# Which of the crystals of space group P-4m2 has the maximum zone-centre phonon frequency without LO shift we are after

The question was which of 11 crystals of space group P-4m2 has a maximum zone-centre phonon frequency without LO shift of 351.99 cm⁻¹, within 5.00 cm⁻¹. I calculated the maximum zone-centre phonon frequency without LO shift one candidate at a time with GFN1-xTB in tblite.

Earlier calculations already give the bulk modulus of every candidate, listed below.

| candidate | bulk modulus (GPa) |
|---|---|
| Al6AsP5 | 69.45 |
| In6AsP5 | 65.13 |
| Si5Sn3 | 71.80 |
| Si14GeSn | 82.08 |
| AlInP2 | 69.53 |
| Si3Sn | 80.36 |
| SiGeSn2 | 65.70 |
| GaAlAs2 | 61.79 |
| GaInP2 | 72.08 |
| Si7Sn | 81.31 |
| Ge3C | 95.62 |

Earlier results for crystals of space group P-4m2 show that those with a higher bulk modulus mostly have a higher maximum zone-centre phonon frequency without LO shift as well, so I used that to guide the choice.

Starting with Si5Sn3, I got a maximum zone-centre phonon frequency without LO shift of 434.17 cm⁻¹.

Since the result was too high, I moved to a crystal with a lower bulk modulus, GaAlAs2 (61.79 GPa), and got 328.13 cm⁻¹.

Drawing a straight line through the last two points suggests a bulk modulus of roughly 64.04 GPa. The closest remaining candidate is In6AsP5, at 65.13 GPa, which gave 354.22 cm⁻¹.

So the answer is In6AsP5, at 354.22 cm⁻¹. It took three runs.